Searching crystals of two elements for a target minimum direct gap

Which of 15 crystals of two elements has a minimum direct gap of 3.72 eV, within 0.20 eV? We calculate the minimum direct gap one candidate at a time with HSE06 in VASP 6.6.1. The structures had been relaxed beforehand with PBEsol.

For guidance, the known mean atomic mass of every candidate is listed here.

```
candidate            mean atomic mass (u)
K2Se (antifluorite)                  52.4
SbBr3 (P6_3)                         90.4
Al2O3 (C2/m)                         20.4
Ge3N4 (P31c)                         39.1
Cu2Se (Pn-3m)                        68.7
PtI2 (P2_1/c)                       149.6
Si3Sn (P-4m2)                        50.7
Si4Ge (R3m)                          37.0
SiO2 (P3_221)                        20.0
NiF2 (rutile)                        32.2
SnO2 (Pbca)                          50.2
SiC (wurtzite)                       20.0
Si3Ge7 (R3m)                         59.3
Rb2S (P6_3/mmc)                      67.7
HfC (zinc blende)                    95.3
```

The choice is guided by earlier results for crystals of two elements: where the mean atomic mass is higher, the minimum direct gap is mostly smaller.

The first candidate is K2Se, with a minimum direct gap of 3.27 eV. Since the result falls short, the next pick has a lower mean atomic mass: Si3Sn at 50.7 u, yielding 1.03 eV. The rule of thumb fails for Si3Sn, whose result moved away from the target. Mean atomic mass is not everything, so we keep going. Since the result falls short, the next pick has a lower mean atomic mass: SiO2 at 20.0 u, yielding 7.97 eV. A straight line through the last two results puts the target at a mean atomic mass of about 38.8 u. Of the candidates left, Ge3N4 comes nearest with 39.1 u, and it gives 3.84 eV. After four runs, Ge3N4 gives 3.84 eV, which meets the target of 3.72 eV.